## Required share of Zn replaced by Mg for a target effective hole mass in Zn4Cd4Te5Se3 (Pm)

Task: find the share of Zn replaced by Mg at which the effective hole mass of Zn4Cd4Te5Se3 (Pm) reaches 0.291 mₑ, within 0.008 mₑ. Calculations use PW91 in GPAW 26.7.0. The crystal structures were relaxed beforehand with r2SCAN. The run grid is fixed at 0, 25, 50, 75 and 100 %. Points between these settings cannot be run.

Run 1 at 0 % gives 0.177 mₑ. The first run used a setting at the end of the range. Its result was too low. Only settings on one side remain. The next run uses 25 %. It gives 0.201 mₑ. Right direction, too small a step. We go on to 75 %. Result: 0.293 mₑ. The target was 0.291 mₑ. This result is within the tolerance, so the search stops.